**A crystal with a chosen surface energy among films that contain magnesium**

Candidates from a set of 10 films that contain magnesium are calculated one at a time with PBE in SIESTA 5.4.2, until one shows a surface energy of 1.00 J/m² within 0.08 J/m². Earlier calculations report the mean nearest-neighbour distance of all candidates, and the table below summarises these values.

```
candidate          crystal structure    film  mean nearest-neighbour distance (Å)
MgZn2CdO4(010)                  Amm2   4.0 Å                                1.975
MgZn4S5(11-20)                   R3m   5.8 Å                                2.331
Na2MgSn(10-10)              P6_3/mmc   4.3 Å                                2.921
MgTiNi2Bi2(11-20)                R3m   8.6 Å                                2.523
MgRh(110)                  CsCl type   4.4 Å                                2.665
MgZn3O4(010)                    Amm2  11.9 Å                                1.940
MgO(001)                   rock salt   8.5 Å                                2.127
MgMnS2(010)                       Cm   3.6 Å                                2.411
Mg2CdO3(110)                  I4/mmm   8.9 Å                                2.156
MgZn(001)                       C2/m  18.4 Å                                2.765
```

We rely on earlier results for films that contain magnesium, in which a larger mean nearest-neighbour distance mostly accompanies a lower surface energy, to select among the candidates.

For MgTiNi2Bi2(11-20), the first candidate, we obtain a surface energy of 1.09 J/m². This is too high, so we turn to a crystal with a larger mean nearest-neighbour distance: MgRh(110), with 2.665 Å, gives 1.56 J/m². The result for MgRh(110) moves away from the target, against the rule of thumb, so mean nearest-neighbour distance alone does not determine the outcome. We continue the search. To bring the value down, we select Na2MgSn(10-10), whose mean nearest-neighbour distance of 2.921 Å is larger, and obtain 0.51 J/m². The straight line through the last two results meets the target at a mean nearest-neighbour distance of about 2.802 Å, so MgZn(001), with 2.765 Å, comes next. It gives 0.96 J/m². This crystal is the one sought, and the search ends.